Finding the biaxial strain in the (010) plane at which TaNbP2 (Imm2) reaches a target volume per atom

For TaNbP2 (Imm2), we look for the biaxial strain in the (010) plane that gives a volume per atom of 15.43 Å³ within 0.03 Å³. Each run is a calculation with PET-MAD-S 1.6 in UPET 0.3.1. Each run must use one of the following settings: -3, -2, -1 and 0 %.

Starting at 0 %, the value comes out as 15.86 Å³. The value obtained so far is too high. Since stretching a crystal usually gives it more volume, the next run uses -2 %, which gives 15.45 Å³. Since this is within the tolerance, the search is complete.